Identifying a crystal with the required electron affinity from among films that contain fluorine

We require a crystal, from 12 films that contain fluorine, whose electron affinity is 1.52 eV (tolerance 0.10 eV). Each candidate is calculated in turn with VASP at the PBEsol level.

Values of band gap from earlier calculations are available for all candidates and are given here.

| candidate | crystal structure | film | band gap (eV) |
|---|---|---|---|
| K3Ca3C3S2O7F3(11-20) | – | 8 Å, S at the surface | 3.45 |
| MgZnHF3(110) | Cmcm | 13.5 Å | 5.08 |
| AlFeF5(100) | Immm | 3.6 Å | 0.40 |
| Cs2PtF6(110) | Fm-3m | 9.5 Å | 2.44 |
| SnPbOF2(100) | Pmmn | 11.9 Å | 2.44 |
| CsHClF(010) | Ima2 | 3.4 Å | 5.04 |
| LuF3(10-10) | P-3m1 | 10.1 Å | 6.32 |
| Rb2SiF6(110) | Fm-3m | 8.9 Å | 6.65 |
| BaCdAsF(100) | P4/nmm | 4.4 Å | 0.79 |
| ZnSnF6(10-10) | R-3 | 7.6 Å | 2.12 |
| Cs2SnF6(11-20) | P-3m1 | 9.4 Å | 5.19 |
| CsHF2(100) | – | 9 Å, F at the surface | 6.36 |

Earlier results for films that contain fluorine show that those with a larger band gap mostly have a smaller electron affinity. This guides the choice of candidates. The first calculation, for AlFeF5(100), yields 4.99 eV. The value exceeds the target. We therefore moved to MgZnHF3(110), whose band gap is larger at 5.08 eV, and obtained 2.70 eV. Since the value is too high, the search moves to a larger band gap and takes Rb2SiF6(110) (6.65 eV), which yields 1.46 eV. The result lies within tolerance of the target of 1.52 eV, so the search closes with this crystal.